I want the biaxial strain in the (001) plane at which ZnSe (zinc blende) has a band gap of 1.117 eV, to within 0.002 eV. The runs are PW91 calculations in FLEUR MaX-R8.1. Structure relaxation was done earlier, with PBE. I can only run the calculations at -1, -0.5, 0, +0.5 and +1 %.

At -1 % the first run gives 1.124 eV.

With the first run at an end of the range and its value too high, only settings on one side remain. I tried 0 % and got 1.117 eV. That is within the tolerance, so I stop here after two runs.